Which of 12 crystals that contain phosphorus has a density of 3.9 g/cm³, within 0.1 g/cm³? To find out, we calculate the density with r2SCAN in the unnamed code for one candidate after another. The following table lists the known mean atomic mass of each candidate.

```
candidate   structure  mean atomic mass (u)
Ga2In2AsP3       Pmm2                  67.1
MgSiP2          I-42d                  28.6
TaP         NiAs type                 106.0
Ga2BP3           Imm2                  40.5
GaPSe2S2           C2                  53.8
CsCd4P3          R-3m                  84.4
Zn2GePbP4         I-4                  66.8
Al2In3P5        I-4m2                  55.3
Mg3P2           P-3m1                  27.0
Cu2SiP2          Pmmm                  43.4
Al2Ga4P3N3       C222                  39.0
Al3InP4          Amm2                  40.0
```

In earlier results for crystals that contain phosphorus, the density was mostly higher when the mean atomic mass was higher. The next candidate is chosen with this in mind. Starting with Zn2GePbP4, we obtain 5.1 g/cm³. The value is too high, which points to a lower mean atomic mass. The next choice, GaPSe2S2 at 53.8 u, yields 3.6 g/cm³. From a linear estimate based on the last two results, the target should lie at a mean atomic mass of roughly 56.4 u. We take Al2In3P5, whose mean atomic mass of 55.3 u is nearest, and get 3.9 g/cm³. This crystal meets the target of 3.9 g/cm³, and the search stops after three runs.